The question addressed here is what pressure gives CsO2 (I4/mmm) a density of 4.678 g/cm³, to within 0.040 g/cm³. Each step is a calculation with r2SCAN, carried out in VASP 6.6.1. The available settings are limited to 0, 2, 4 and 6 GPa.

Run 1 is at 0 GPa and gives 3.954 g/cm³. The current value is too low, and pressure raises the density. The search therefore continued with 4 GPa, which produced 4.484 g/cm³.

From a linear estimate the target should lie at roughly 5.5 GPa. The run is made at 6 GPa, the closest available setting, and returns 4.679 g/cm³. That lies close enough to 4.678 g/cm³, and the search stops after three runs.